This search concerns CoNi3Si8 (C2/m). We want its mean nearest-neighbour distance to come to 2.3360 Å, within 0.0010 Å, by choosing the biaxial strain in the (010) plane. Each setting is calculated with MACE-MPA-0 in MACE. The runs are limited to -0.75, 0, +0.75 and +1.5 %.

We begin with +0.75 %. This gives 2.3327 Å. So far the result is too low. Since stretching a crystal usually moves its atoms apart, we move to +1.5 %. The result is 2.3394 Å. Here the target of 2.3360 Å lies between two neighbouring settings, +0.75 % and +1.5 %. Neither of their results is within the tolerance. Of the two, +0.75 % comes closest, at 2.3327 Å. Interpolating linearly, the target would be met at about +1.12 %.